The question is which strain along [100] under uniaxial stress brings the mean nearest-neighbour distance of LaPd2Ge2 (I4/mmm) to 2.716 Å, within 0.001 Å. Calculations with PBE in CP2K answer it. The set of possible settings is limited to 0, +1, +2 and +3 %.

Starting at +3 % yields 2.707 Å. The first setting lay at the edge of the range. The resulting value was too low. The search could only continue in one direction. It continued with +2 %. The value there is 2.711 Å. The linear estimate from the last two runs is about +0.7 %. The closest setting on offer is +1 %. The result is 2.716 Å. This is close enough to 2.716 Å. The search is complete.

The table lists every run described above, in the order made.

| strain (%) | mean nearest-neighbour distance (Å) |
|---|---|
| 3 | 2.707 |
| 2 | 2.711 |
| 1 | 2.716 |